Task: among 14 crystals that contain strontium, find one with a maximum zone-centre phonon frequency without LO shift of 228 cm⁻¹, within 20 cm⁻¹. Method: SevenNet-l3i5. Program: SevenNet 0.13.0. One candidate per run. The mean nearest-neighbour distance of every candidate is known from earlier calculations:

```
candidate           structure  mean nearest-neighbour distance (Å)
SrRuS3       cubic perovskite                               2.5819
Sr2ScTaO6                Amm2                               2.1275
BaSrRh2O6              P4/mmm                               2.1765
Ba2SrTi3O9               Amm2                               2.0654
Sr2ZrSnO6                Pmm2                               2.2024
Sr2TeSeO6                  Pm                               1.9806
SrAg4Bi2                 R-3m                               2.9914
SrTi2SnO6                P4mm                               1.9920
SrCrCdBiSe6             F-43m                               2.7287
BaSrZr2O6                Pmm2                               2.2390
Sr3Nb2SnO9             P4/mmm                               2.2163
BaSrTi2S6               P-6m2                               2.6168
SrHf2PbO6                Amm2                               2.1550
SrNb2C2                  P2/m                               2.2639
```

The choice uses a trend seen before in crystals that contain strontium. Crystals of this kind with a larger mean nearest-neighbour distance mostly have a lower maximum zone-centre phonon frequency without LO shift.

1. Run 1 is for BaSrRh2O6. It gives 556 cm⁻¹.
2. This is too high. The next choice is SrRuS3, whose mean nearest-neighbour distance is larger, at 2.5819 Å. It gives 258 cm⁻¹.
3. A linear estimate places the target near a mean nearest-neighbour distance of 2.6227 Å. The next candidate is BaSrTi2S6 (2.6168 Å), the closest of those remaining, with a result of 389 cm⁻¹.
4. The result for BaSrTi2S6 moved away from the target. This goes against the rule of thumb. So the mean nearest-neighbour distance is not all that counts. The search goes on. To bring the value down, SrCrCdBiSe6 is taken next, with a larger mean nearest-neighbour distance of 2.7287 Å. It gives 220 cm⁻¹.

This crystal is the one sought. The search ends.